This search asks which of 14 films that contain magnesium has an ionisation energy of 5.465 eV, within 0.100 eV. We calculate the ionisation energy with PBEsol in VASP, one candidate at a time. Each candidate already has a band gap from earlier calculations. The table collects these values.

```
candidate,crystal structure,film,band gap (eV)
CaMg2Bi2(0001),P-3m1,7.6 Å,0.676
MgPbO3(11-20),R3c,5.4 Å,0.863
MgZn2Se3(11-20),P3m1,8.1 Å,2.125
MgAlGaO4(11-20),R3m,4.7 Å,2.799
MgZnCdTe3(10-10),P6_3mc,11.6 Å,1.552
MgZn2Cd2Te5(010),Imm2,4.5 Å,2.070
MgZnSe2(11-20),R3m,6.1 Å,2.269
MgSnCS(11-20),R3m,3.8 Å,0.872
Na2MgCl4(100),Pbam,13.7 Å,3.982
Mg5Zn5Te4Se6(11-20),–,"10 Å, Te at the surface",2.213
CaMgTe2(11-20),P3m1,7.1 Å,2.438
Sr2MgH6(10-10),P-3m1,14.1 Å,1.607
MgVO3(110),Cmcm,14.0 Å,0.431
Mg4ZnO5(001),Immm,14.9 Å,1.864
```

Earlier results for films that contain magnesium show that those with a larger band gap mostly have a higher ionisation energy. This guides the choice among the candidates. First, we calculate MgZnSe2(11-20) and obtain 5.824 eV. Too high, so we choose MgZn2Cd2Te5(010), whose band gap is smaller at 2.070 eV. Its result is 5.436 eV. That matches the target of 5.465 eV within the tolerance, and the search ends after two runs.